The task is to find the share of Si replaced by Se at which SiO2 (rutile) has a maximum gap near the Fermi level of 4.7 eV, within 0.3 eV, using HISS in the unnamed plane-wave code. Calculations are available only at the following settings: 0, 6.25, 12.5 and 25 %.

The run at 0 % comes first and gives 9.5 eV. A value that is too high at an extreme setting leaves one direction open. The search moves to 6.25 %, which gives 5.7 eV.

Still short of the target, the next run goes further, to 25 %, and yields 3.7 eV. A straight line through the last two runs reaches the target at about 15.6 %. The nearest available setting, 12.5 %, gives 4.8 eV. The value falls inside the tolerance around the target, 4.7 eV, and the search ends.